This search looked for the pressure at which Os (hcp) had a lattice parameter a of 2.733 Å, within 0.001 Å. All runs used PBE in CP2K 2026.2. Runs could be carried out only at 0, 2.5, 5 and 7.5 GPa.

The search began with a run at 7.5 GPa and a result of 2.728 Å. The result was too low, and it is known that pressure usually shortens the lattice parameters. The search therefore moved to 2.5 GPa, which gave 2.739 Å. The last two runs, joined by a straight line, pointed to about 5.2 GPa. The next run was therefore made at 5 GPa, the nearest available setting, and gave 2.734 Å. This met the requirement, and no further runs were made.